Screening crystals of two elements for a target minimum direct gap

Among 9 crystals of two elements, which one has a minimum direct gap of 3.73 eV? The tolerance is 0.10 eV. Candidates are calculated one after another with rev-vdW-DF2 in Quantum ESPRESSO 7.5. Earlier calculations provide one mean nearest-neighbour distance per candidate. The table lists these values.

```
candidate    structure  mean nearest-neighbour distance (Å)
SiC        zinc blende                                 1.90
PtS2            P6_3mc                                 2.40
ZnTe              R-3m                                 2.67
ZrO2          fluorite                                 2.21
SbP5                Cm                                 2.31
HgBr2         P4_2/nmc                                 2.67
AlN        zinc blende                                 1.90
AuCl3           P2_1/c                                 2.31
AuI           P4_2/ncm                                 2.65
```

Earlier results for crystals of two elements show that those with a larger mean nearest-neighbour distance mostly have a smaller minimum direct gap. This trend guides the choice of candidates.

1. First, AuI is calculated. The result is 1.56 eV.
2. The value is below the target. The next candidate needs a smaller mean nearest-neighbour distance. ZrO2 has 2.21 Å and gives 3.74 eV.

This crystal fulfils the target of 3.73 eV. The search is complete.